For ZnS (P6_3mc), the density depends on the biaxial strain in the (10-10) plane. This search finds the biaxial strain in the (10-10) plane that gives a density of 4.163 g/cm³, within 0.006 g/cm³. The calculations are done with PBEsol in VASP. Runs are possible only at the following settings: -0.8, 0, +0.8 and +1.6 %.

At 0 %, the first run gives 4.204 g/cm³.
The value so far is too high. Since stretching a crystal usually lowers its density, the next setting is taken from the side this points to. That setting is +1.6 %. It gives 4.127 g/cm³.
A straight line through the last two runs reaches the target at about +0.85 %. The nearest available setting is +0.8 %. The run at +0.8 % gives 4.165 g/cm³.
The result matches the target of 4.163 g/cm³ within the tolerance. No further runs are needed.